To find the pressure that brings the net spin moment per atom of CrSb (NiAs type) to 1.176 μB (within 0.005 μB), a series of PBE calculations was run in FLEUR MaX-R8.1. Prior to the calculations, each structure was relaxed with LDA. Only the following settings can be checked: 0, 2.5, 5, 7.5 and 10 GPa.

At 0 GPa, the starting point, the result is 1.247 μB. Too high at the extreme setting means every candidate left lies on one side of it. The next run uses 2.5 GPa and returns 1.217 μB. A straight line through the last two runs reaches the target at about 5.9 GPa. The nearest available setting is 5 GPa, which gives 1.188 μB. Continuing in the same direction to 7.5 GPa yields 1.162 μB. Result of the search: no setting found. The target, 1.176 μB, falls between the values for the neighbouring settings 5 GPa and 7.5 GPa, and neither is close enough. 5 GPa is nearer, at 1.188 μB. Interpolating linearly, the target would be reached at about 6.2 GPa.

Run log, in chronological order:

```
pressure (GPa)  net moment per atom (μB)
0                                  1.247
2.5                                1.217
5                                  1.188
7.5                                1.162
```